The task is to find the strain along [11-20] under uniaxial stress at which SiGe3 (P3m1) has a density of 4.55 g/cm³, to within 0.01 g/cm³. The calculations use Tersoff in LAMMPS. For this question, results exist at 0, +1.2, +2.4 and +3.6 % only.

A first calculation at +2.4 % yields 4.59 g/cm³. The value so far is too high. Since stretching a crystal usually lowers its density, the next setting to try is +3.6 %, which gives 4.55 g/cm³. Since this lies within the tolerance, the search is finished.